## Search for the biaxial strain in the (0001) plane at which VSn2Te3Se3 (P3m1) reaches a set mean nearest-neighbour distance

The question is at which biaxial strain in the (0001) plane the mean nearest-neighbour distance of VSn2Te3Se3 (P3m1) reaches 2.743 Å, within 0.001 Å. I answer it with PBE+D3(BJ) calculations in VASP. The protocol allows runs at -1.6, -0.8, 0, +0.8 and +1.6 % and at no other settings.

I start at +0.8 %. The result is 2.748 Å.

The last run left the value too high. Given that stretching a crystal usually moves its atoms apart, the next setting should be -0.8 %. With it I get 2.738 Å.

From a straight line through the last two results, I expect the target near 0.00 %. At 0 %, the nearest setting I can use, the result is 2.743 Å.

With this the target is met, and I close the search after three runs.